Using Quantum ESPRESSO 7.5 with PBE, 9 films with (11-20) faces are screened one at a time for an electron affinity of 3.77 eV, within 0.04 eV.

Below are the candidates with their band gap, obtained in earlier calculations.

```
candidate          crystal structure   film  band gap (eV)
GaP(11-20)                      R-3m  5.8 Å           0.18
CdSiSbN(11-20)                  P3m1  3.9 Å           1.62
ScAlInN3(11-20)                 P3m1  9.4 Å           0.37
InSb(11-20)                 wurtzite  9.4 Å           0.93
MgZn4Te5(11-20)                  R3m  6.6 Å           1.81
Cs2PdC2(11-20)                 P-3m1  8.6 Å           0.81
ZnAlInS4(11-20)                  R3m  7.9 Å           1.46
Zn3TeSeS(11-20)                 P3m1  8.2 Å           1.77
GeSn4Te4Se(11-20)                R3m  6.6 Å           0.48
```

Among films with (11-20) faces, a larger band gap has mostly gone with a smaller electron affinity in earlier results, and the search uses this as a guide.

Run 1: ZnAlInS4(11-20), with 4.38 eV. With the result too high, the search moves to MgZn4Te5(11-20), whose band gap is 1.81 eV, a larger value. It yields 3.53 eV. The next choice follows a straight line through the last two results, which reaches the target at a band gap near 1.71 eV. Nearest remaining is Zn3TeSeS(11-20) (1.77 eV), with 3.77 eV. The crystal meets the requirement, so no further candidates are checked. Total: three runs.